The minimum direct gap of SiGe3 (P6_3mc) depends on the shear strain between [0001] and [1-100]. We look for the shear strain between [0001] and [1-100] that gives 1.39 eV, within 0.01 eV. For this we run PBE0 calculations in PySCF 2.15.1. The structures used here come from an earlier relaxation with PBEsol. The calculations can be done only at 0, +1.5, +3 and +4.5 %.

At 0 %, the first run gives 1.52 eV. The first run was made at an extreme setting. Its result was too high. That leaves only the settings on one side. The next choice is +1.5 %, which gives 1.50 eV. The direction was right, but the step was too small. The next run is at +3 %. The result is 1.45 eV. A straight line through the last two runs reaches the target at about +4.8 %. The nearest available setting is +4.5 %. It gives 1.38 eV. This result matches 1.39 eV within the tolerance. So the search is complete.

Here are all of these runs in one table. The first row is the earliest run.

| strain (%) | minimum direct gap (eV) |
|---|---|
| 0 | 1.52 |
| 1.5 | 1.50 |
| 3 | 1.45 |
| 4.5 | 1.38 |